## The search for a given effective hole mass among crystals of space group Cm that contain arsenic

This section searches 14 crystals of space group Cm that contain arsenic for one whose effective hole mass equals 0.102 mₑ, allowing a deviation of 0.010 mₑ. Each candidate is calculated separately in VASP 6.6.1 with PBEsol. The minimum direct gap of each candidate is known from earlier calculations and is listed in the following table.

| candidate | minimum direct gap (eV) |
|---|---|
| Ga8AsP7 | 0.85 |
| Al5InAs3P3 | 1.57 |
| Al6As5P | 1.57 |
| Al2In4As3P3 | 0.68 |
| Al3GaAsP3 | 1.61 |
| Al5As4P | 1.79 |
| Al3InSb3As | 0.32 |
| AlGa2SbAs2 | 0.52 |
| Y2AlGaAs4 | 0.60 |
| AlGa3AsP3 | 1.45 |
| Al5GaAs2P4 | 1.47 |
| Al2GaAs2P | 1.49 |
| Al5In2Sb4AsP2 | 0.56 |
| Al2In3As5 | 0.41 |

Earlier results for crystals of space group Cm that contain arsenic show that those with a larger minimum direct gap mostly also have a larger effective hole mass. This tendency guides the choice of candidates here. For Al2In3As5, the first crystal considered, the effective hole mass comes out as 0.081 mₑ. Since the result falls short of the target, the next candidate is chosen with a larger minimum direct gap. This is AlGa2SbAs2, with a minimum direct gap of 0.52 eV, and its calculation yields 0.097 mₑ. As this value is within the tolerance of the target, the search is concluded, and this crystal is the one sought.